Using PBEsol in SIESTA 5.4.2, we go through 11 films with (110) faces that contain tin one at a time, looking for an electron affinity of 3.221 eV within 0.090 eV. Earlier calculations give us the band gap of every candidate, listed below.

```
candidate          crystal structure                             film  band gap (eV)
TiPtSn2Te8(110)                    –          11 Å, Ti at the surface           0.40
MoSnO4(110)                   I4_1md                            4.7 Å           2.78
ZrPtSn2Te8(110)                    –          11 Å, Zr at the surface           0.24
Cs2SnI4Br2(110)                 Imm2                           19.8 Å           0.37
Sn2H(110)                          –  9 Å, H-capped, H at the surface           0.43
Sn(110)                      diamond                  9.3 Å, H-capped           0.52
HfPtSn2Te8(110)                    –          11 Å, Hf at the surface           0.30
TiSnS4(110)                        –            8 Å, S at the surface           0.49
SnC(110)                 zinc blende                 10.8 Å, H-capped           1.75
SiGe2Sn(110)                   I-42d                  6.2 Å, H-capped           1.40
Ti3Sn3Se2S10(110)                  –           8 Å, Se at the surface           0.47
```

For films with (110) faces that contain tin, earlier results suggest a simple rule: a larger band gap mostly means a smaller electron affinity. We follow it here.

Our first calculation, for Sn2H(110), gives 4.143 eV. Above the target, so we choose SiGe2Sn(110), whose band gap of 1.40 eV is larger, and obtain 3.235 eV. That matches 3.221 eV within the tolerance, so this crystal is our answer.